### Target formation energy in crystals of space group I-42m

The question is which of 12 crystals of space group I-42m has a formation energy of -2.7767 eV/atom, within 0.1000 eV/atom. The formation energy is calculated with MACE-MPA-0 in MACE 0.3.16, one candidate after the other. The following table gives the known volume per atom of the candidates. All values are from earlier calculations.

```
candidate	volume per atom (Å³)
Sc2GaInCd2C4	16.674
In4As3P	28.818
Ga4As3P	22.878
KLaNb2O6	13.319
SrCaRu2O6	12.193
LaYGa2O6	11.725
Zr2HfSnO8	11.698
KMg2InS4	25.913
Al4As3P	22.661
CdCu2SnTe4	31.239
KNb2BiO6	13.521
In2CdGeSb4	34.395
```

Among crystals of space group I-42m, a larger volume per atom mostly goes with a higher formation energy. Earlier results show this, and the search uses it.

Candidate 1 is CdCu2SnTe4, with a result of -0.2482 eV/atom. The result is above the target. Next is KLaNb2O6, whose volume per atom is smaller, at 13.319 Å³. It gives -2.8026 eV/atom. The search is complete. This is the crystal it was looking for.